The task is to find, among 13 crystals with the Heusler structure, one with an elastic constant C12 of 132 GPa ± 7 GPa. The candidates are calculated one after another with SevenNet-0 in SevenNet. For each candidate, the table lists the volume per atom obtained in earlier calculations.

| candidate | volume per atom (Å³) |
|---|---|
| Fe2ReSi | 11.54 |
| CdFeCo2 | 13.20 |
| Co2CuSn | 13.14 |
| VCr2Sn | 14.10 |
| Mg2CdAg | 19.91 |
| Al2CoCu | 12.22 |
| Mg2CdAu | 19.29 |
| BeAgPt2 | 14.81 |
| BePt2Si | 12.97 |
| LiGa2Ir | 14.21 |
| TaWMo2 | 16.47 |
| AlFeCo2 | 11.60 |
| Mg2CdCu | 18.30 |

For crystals with the Heusler structure, earlier results suggest that a larger volume per atom usually comes with a lower elastic constant C12, so the choice follows that trend. We start with CdFeCo2, which gives 159 GPa. This is too high, so a crystal with a larger volume per atom is taken next: LiGa2Ir, with 14.21 Å³. It gives 128 GPa. The search ends here after two runs: this crystal meets the target.